Among 13 crystals that contain nickel, which one has a shear modulus of 55.9 GPa, within 1.0 GPa? We calculate the shear modulus one candidate at a time with EAM in LAMMPS 22 Jul 2025.

Earlier calculations provide the mean nearest-neighbour distance for all of the candidates, collected in this table:

```
candidate    structure  mean nearest-neighbour distance (Å)
FeNi6Pt           Pmm2                                 2.46
CoNiPt2          I-4m2                                 2.62
CoNiPd2           P3m1                                 2.56
AlCoNiPt          Pmmm                                 2.62
FeNi2Pt           Cmmm                                 2.52
Fe4CoNi2Pt      P4/mmm                                 2.51
Ni7Au            Fm-3m                                 2.54
Co3NiCu4            Pm                                 2.50
CoNiPd2           Pmmm                                 2.64
NiAu2Pd         P4/mmm                                 2.70
Fe3NiPdPt         P3m1                                 2.44
Al5CoNi4          P4/m                                 2.44
Fe2Co2NiPd3       P2/m                                 2.58
```

We lean on earlier results for crystals that contain nickel here, which show that those with a larger mean nearest-neighbour distance mostly have a lower shear modulus. The first candidate is FeNi6Pt, with a shear modulus of 65.0 GPa. The value lies above the target. A crystal with a larger mean nearest-neighbour distance should help, so FeNi2Pt (2.52 Å) is next, giving 57.0 GPa. The linear estimate from the last two results is a mean nearest-neighbour distance of about 2.53 Å. Of those left, Ni7Au is nearest, with 2.54 Å, and it comes out at 69.5 GPa. That went the wrong way: Ni7Au takes us further from the target, which shows the mean nearest-neighbour distance alone doesn't decide it. We keep going. We're above the target, so we pick CoNiPd2 (Pmmm), whose mean nearest-neighbour distance of 2.64 Å is larger. That gives 56.3 GPa. So CoNiPd2 (Pmmm) is our answer, at 56.3 GPa against a target of 55.9 GPa, found in four runs.